With SevenNet-l3i5 in SevenNet, 13 crystals that contain strontium are calculated one at a time until a mean nearest-neighbour distance within 0.020 Å of 2.552 Å is found.

The candidates with their known mean atomic mass are as follows.

```
candidate                  mean atomic mass (u)
SrTi2PbO6 (I-42m)                          48.7
Sr2TiO4 (I4/mmm)                           41.0
Sr2NiWO6 (Fm-3m)                           51.4
SrHfPb2O6 (Fm-3m)                          77.7
SrHfO3 (cubic perovskite)                  62.8
Sr2TiNbSe6 (P4/mmm)                        79.0
SrCu2As2 (Fmmm)                            72.9
SrSnF4 (R-3m)                              47.1
BaSrTi2O6 (Fm-3m)                          41.7
BaSrPrSbO6 (F-43m)                         58.4
SrHf2SnO6 (P4/mmm)                         65.9
Sr2Ni3CuAs4 (C222)                         71.5
Sr2ScRuO6 (R-3)                            41.7
```

The choice is guided by earlier results for crystals that contain strontium: in most of them, a higher mean atomic mass is accompanied by a larger mean nearest-neighbour distance. The search starts with Sr2ScRuO6, which gives 2.109 Å. The result falls short of the target. The next candidate therefore has a higher mean atomic mass: Sr2Ni3CuAs4 (71.5 u), which gives 2.554 Å. This is the crystal that was sought, and the search ends.